Using UPET 0.3.1 with PET-OMat-S, several runs were made to find the biaxial strain in the (001) plane at which Fe2Ni3Pt3 (Pmm2) has a mean nearest-neighbour distance of 2.5294 Å, allowing a difference of 0.0004 Å. It should be kept in mind that runs are possible only at 0, +0.8, +1.6 and +2.4 %.

The first run, at +1.6 %, gives 2.5244 Å. The value is below the target. Since a single run does not show the direction, a second run at 0 % is needed, and it gives 2.5305 Å. The results at 0 % and +1.6 % are on either side of the target. The next run is therefore at +0.8 %, between them, and gives 2.5296 Å. This meets the target of 2.5294 Å within the tolerance, and the search ends.